At which biaxial strain in the (001) plane does the strain normal to the plane of Fe3Ni8Pt (Pmmm) reach 4.22 %, within 0.40 %? Calculations with EAM in LAMMPS answer this. Settings other than -3, -1.5, +1.5 and +3 % are not available.

The first run, at -1.5 %, gives 2.07 %.

Because a crystal that is stretched in a plane usually gets thinner across it, a value that is too low calls for a move to -3 %. That setting gives 4.06 %.

The result is within the tolerance, so the search stops here, after two runs.